### A worked example: biaxial strain in the (11-20) plane and the volume per atom of VGa3O7 (R3m)

Our question: at what biaxial strain in the (11-20) plane does the volume per atom of VGa3O7 (R3m) reach 12.16 Å³, within 0.02 Å³? We answer it with PBEsol calculations in the unnamed plane-wave code. We can only run the calculation at a fixed set of settings. These are -1, 0, +1 and +2 %.

Run one, at 0 %, gives 11.93 Å³. Physics tells us that stretching a crystal usually gives it more volume. The value is too low, so we step to +2 %. The result is 12.15 Å³. That meets the tolerance. No further runs are needed.